We sought, among 12 films that contain silver, a crystal with a work function of 3.5 eV to within 0.1 eV. Candidates were calculated one after another with PBEsol using Quantum ESPRESSO 7.5. The mean nearest-neighbour distance of each candidate, known from earlier calculations, is listed in the following table.

```
candidate         crystal structure                    film  mean nearest-neighbour distance (Å)
InAg(11-20)                    P3m1                   7.8 Å                               2.7865
NiCu2Ag(100)                  I-4m2                   7.4 Å                               2.5069
Y3AgAu(100)                       –  8 Å, Ag at the surface                               2.9103
Ag3O4(010)                   P2_1/c                   9.2 Å                               2.0078
AgAu2(010)                     Immm                   4.1 Å                               2.8159
In2NiAgPd(11-20)               P3m1                   6.5 Å                               2.6121
ZnAl4Ag2Pd(010)                Amm2                   5.9 Å                               2.5272
ScAg(110)                 CsCl type                  12.0 Å                               2.8585
Ti2CuAg(110)                   P4mm                   4.5 Å                               2.5344
Cu2AgIr(001)                      –  9 Å, Ir at the surface                               2.5428
CuAgAuSn(11-20)                P3m1                   4.2 Å                               2.5621
TiCu2AgW(110)                  I4mm                   3.8 Å                               2.5290
```

Earlier results for films that contain silver show that those with a larger mean nearest-neighbour distance mostly have a smaller work function. This trend was used to guide the choice among the candidates.

We began with InAg(11-20), for which the work function is 4.0 eV. The value lies above the target. The next candidate, Y3AgAu(100), has a larger mean nearest-neighbour distance of 2.9103 Å and gives 3.5 eV. The result lies within the tolerance, and this crystal is therefore the one sought.